## Reaching a chosen density in ZrSn3Se4S4 (P3m1) by adjusting biaxial strain in the (0001) plane

We want to find the biaxial strain in the (0001) plane at which ZrSn3Se4S4 (P3m1) attains a density of 5.19 g/cm³, to within 0.01 g/cm³. This is done with a series of calculations using PBE+D3(BJ) in GPAW 26.7.0. In answering it, we can draw only on calculations at -1.2, 0, +1.2 and +2.4 %, the settings at which runs are possible.

The first run, at +2.4 %, gives 5.04 g/cm³. The result up to this point is too low. It is known that stretching a crystal usually lowers its density, so the setting has to be shifted accordingly, and with 0 % the calculation gives 5.19 g/cm³. With this result inside the tolerance, the search stops, having taken two runs in total.